This memo reports a search among 8 crystals that contain fluorine for one with a density of 3.332 g/cm³, to within 0.090 g/cm³. Candidates are calculated one after another with PBEsol using GPAW 26.7.0. Each candidate's mean atomic mass is available beforehand, as listed here.

```
candidate      structure  mean atomic mass (u)
CsAlF4             I-4m2                 39.31
CsRbPdBr5F          Imm2                 82.59
BaClF             P4/nmm                 63.93
SrCdF4            P4/mmm                 46.00
CaHF        half-Heusler                 20.03
Ba4I3ClF4           I4mm                 86.79
Na3CoF6            Fm-3m                 24.19
NaTlF2              R-3m                 66.34
```

Within crystals that contain fluorine, the mean atomic mass and the density have tended to rise together: those with a higher mean atomic mass mostly have a higher density. This informs the choice.

Na3CoF6 was calculated first and gives 3.000 g/cm³.

The value is below target. A higher mean atomic mass should help, so CsAlF4 (mean atomic mass 39.31 u) was run next and gives 3.389 g/cm³.

This is the crystal the search was looking for, so it ends here.